**Finding the pressure that gives ZnO (rock salt) a chosen minimum direct gap**

The task here is to find the pressure at which the minimum direct gap of ZnO (rock salt) comes to 2.56 eV, within 0.03 eV. We answer it by calculation with PBEsol in Quantum ESPRESSO. For this question the available settings are 0, 3, 6 and 12 GPa, and the answer must be drawn from among them.

The search starts at 0 GPa, where the calculation gives 2.31 eV. Because the opening run used a setting at the end of the range and fell short, every remaining candidate lies on a single side of it. We take 3 GPa next and obtain 2.45 eV. A straight line through the last two points meets the target at about 5.4 GPa. The nearest available setting, 6 GPa, yields 2.57 eV. With this result inside the tolerance, the search is complete. It took three runs.